Exercise: setting the mean nearest-neighbour distance of ZnTe (wurtzite) by changing the biaxial strain in the (10-10) plane

Using PET-MAD-S 1.6 in UPET, we search for the biaxial strain in the (10-10) plane at which the mean nearest-neighbour distance of ZnTe (wurtzite) equals 2.651 Å within 0.002 Å. You can only run the calculation at the following settings: -2.4, -1.2, 0, +1.2 and +2.4 %.

The calculation at 0 % comes out at 2.646 Å.
We move to +2.4 %, since the value so far is too low and stretching a crystal usually moves its atoms apart. This run gives 2.657 Å.
Drawing a straight line through the last two results, we expect the target at about +1.1 %. We run at the closest available setting, +1.2 %, and get 2.652 Å.
The result is within the tolerance, and the search is finished after three runs.

Here are all of these runs together, in the order we carried them out.

```
strain (%)	mean nearest-neighbour distance (Å)
0	2.646
2.4	2.657
1.2	2.652
```